At which strain along [001] under uniaxial stress does the volume per atom of SrSi2 (I4_1/amd) reach 21.948 Å³, within 0.020 Å³? This was determined by PBEsol calculations in VASP. Calculations are available only at -2.4, -1.2, 0, +1.2 and +2.4 %.

At +2.4 %, the initial calculation yields 22.313 Å³.

So far the value is too high. It is known that stretching a crystal usually gives it more volume. The search therefore continues with 0 %, and the result is 22.061 Å³.

The last two runs, joined by a straight line, point to approximately -1.1 %. At -1.2 %, the closest available setting, the value is 21.950 Å³.

This agrees with the target of 21.948 Å³ within the tolerance, and the search ends after three runs.